The search covers 15 crystals that contain selenium. Target: a volume per atom of 32.28 Å³, within 0.60 Å³. Each run is one PBEsol calculation in GPAW 26.7.0 for one candidate.

Each candidate has a known mean atomic mass, as follows:

| candidate | mean atomic mass (u) |
|---|---|
| Mg3Hg5SeS7 (P3m1) | 86 |
| Sn3SeS2 (P-3m1) | 83 |
| CdPbSe2 (P3m1) | 119 |
| Hf3SnSe8 (P-4) | 107 |
| Cd4TeSeS2 (Pmmm) | 90 |
| Fe5CuSe6 (P-3m1) | 68 |
| PbSe (zinc blende) | 143 |
| ZnCu2SnSe3S (P1) | 73 |
| InSe (I4/mcm) | 97 |
| ZnCd5Se6 (P-3m1) | 92 |
| ZnBeSe2 (P-4m2) | 58 |
| Sn2Pb2SeS3 (Pm) | 103 |
| HgCdSe2 (P4/mmm) | 118 |
| MnHgSeS (P3m1) | 92 |
| MnSe2 (Pnma) | 71 |

Earlier results for crystals that contain selenium give a useful rule. A higher mean atomic mass mostly comes with a larger volume per atom. So the mean atomic mass guides the choice. The search begins with ZnCu2SnSe3S, which gives 21.87 Å³. Since the result is too low, we choose a crystal with a higher mean atomic mass. This is Hf3SnSe8, at 107 u. Its result is 30.75 Å³. A straight line through the last two results reaches the target at a mean atomic mass near 113 u. The closest candidate still left is HgCdSe2 (118 u), which gives 22.59 Å³. This is further from the target, not closer. So mean atomic mass does not explain everything. The search continues after HgCdSe2. Since the result is too low, we choose a crystal with a higher mean atomic mass. This is PbSe, at 143 u. Its result is 38.89 Å³. The result is above the target. Next: a crystal with a lower mean atomic mass, namely CdPbSe2 (119 u). Result: 32.61 Å³. Result: CdPbSe2, with 32.61 Å³. That meets the target. Runs used: five runs.